Reaching a set shortest interatomic distance in MgS (rock salt) by varying the pressure

I looked for the pressure at which the shortest interatomic distance of MgS (rock salt) hits 2.402 Å (tolerance 0.010 Å), using PBE in the unnamed code. Runs are only available at -2, -1, 0, 0.9, 2.1, 4.5, 9, 15, 22.5 and 30 GPa.

A first run at 15 GPa gives 2.488 Å. Since pressure usually brings the atoms closer together and the value so far is too high, 22.5 GPa is the next setting to try. It gives 2.445 Å. A linear estimate from the last two runs points to about 30.00 GPa, so I ran the nearest setting, 30 GPa: 2.409 Å. That is within the tolerance, so the search stops here.